Using r2SCAN in the unnamed plane-wave code, we go through 11 films with (10-11) faces that contain oxygen one at a time, looking for an ionisation energy of 6.45 eV within 0.10 eV. For reference, these are the mean nearest-neighbour distances of the candidates from earlier calculations.

| candidate | crystal structure | film | mean nearest-neighbour distance (Å) |
|---|---|---|---|
| ZnGeO3(10-11) | R-3 | 4.1 Å | 1.88 |
| LiNbO3(10-11) | – | 9 Å, O at the surface | 1.88 |
| TiZnO3(10-11) | R-3 | 8.4 Å | 1.86 |
| KSbO3(10-11) | R-3 | 13.6 Å | 2.09 |
| CaSnO3(10-11) | R-3 | 4.5 Å | 2.11 |
| GeO2(10-11) | P3_121 | 13.8 Å | 1.71 |
| Ag6TeO6(10-11) | R-3 | 10.0 Å | 2.06 |
| Zr2Ge4SeO11(10-11) | – | 12 Å, Se at the surface | 1.90 |
| ZrGe2O6(10-11) | P-31m | 12.4 Å | 1.87 |
| ScInO3(10-11) | R-3 | 13.2 Å | 2.04 |
| TiNiO3(10-11) | R-3 | 8.4 Å | 1.86 |

The choice is guided by earlier results for films with (10-11) faces that contain oxygen, in which those with a larger mean nearest-neighbour distance mostly have a lower ionisation energy.

1. Our first calculation, for TiZnO3(10-11), gives 6.92 eV.
2. That is too high, so next we take a crystal with a larger mean nearest-neighbour distance: Zr2Ge4SeO11(10-11), whose mean nearest-neighbour distance is 1.90 Å. It gives 6.39 eV.

This is the crystal we were looking for, found after two runs.